Target: a minimum direct gap of 2.91 eV for Li2TaNbO6 (R-3), within 0.01 eV. The strain along [0001] under uniaxial stress is varied in PBE runs with VASP 6.6.1. Calculations can be done at 0, +1.5, +3 and +4.5 % and at no other settings.

The first run, at 0 %, gives 2.95 eV. Because the first run already sits at the end of the available range and its result is too high, the search continues on the one remaining side with +3 %, which yields 2.87 eV. A straight line through the last two runs reaches the target at about +1.5 %. The nearest available setting, +1.5 %, gives 2.94 eV. The target of 2.91 eV falls between the results for +1.5 % and +3 %, and neither is close enough. The best available is +1.5 %, with 2.94 eV. Interpolating linearly between the two gives about +2.1 %.

Below are all runs from this page, in the order they were made.

| strain (%) | minimum direct gap (eV) |
|---|---|
| 0 | 2.95 |
| 3 | 2.87 |
| 1.5 | 2.94 |